Here the task is to tune the biaxial strain in the (010) plane until the maximum zone-centre phonon frequency without LO shift of NiGe (Pnma) is 276.5 cm⁻¹, within 0.5 cm⁻¹. The runs are done with PBEsol in the unnamed plane-wave code. The available runs cover -0.8, 0, +0.8 and +1.6 %, and no other settings.

We start at 0 % and get 279.7 cm⁻¹. The result is too high, but a single run cannot tell us which way to move. A second run at -0.8 % gives 283.7 cm⁻¹. Fitting a straight line through the last two runs gives about +0.64 % for the target. The next run is therefore at +0.8 %, the nearest available setting, and gives 276.7 cm⁻¹. This lies within the tolerance of the target, so no further runs are needed.

The table gives the complete set of runs described above, from first to last.

| strain (%) | max. phonon at Γ, no LO shift (cm⁻¹) |
|---|---|
| 0 | 279.7 |
| -0.8 | 283.7 |
| 0.8 | 276.7 |